Goal: a Fermi velocity of 3.35 ×10⁵ m/s (tolerance 0.01 ×10⁵ m/s) for VNi2 (Immm), by adjusting the biaxial strain in the (100) plane. Method: MS2 in VASP. Before these calculations, I relaxed all structures with r2SCAN. In this setup, runs are possible only at -1.5, -1, -0.5 and 0 %.

I began with a run at -0.5 %, which gave 3.48 ×10⁵ m/s. The value is above the target. To find the direction, I tried 0 %, which gave 3.53 ×10⁵ m/s. A straight line through the last two runs reaches the target at about -1.80 %. The nearest available setting is -1.5 %, which gave 3.35 ×10⁵ m/s. The result lies within the tolerance of the target, so no further runs are needed.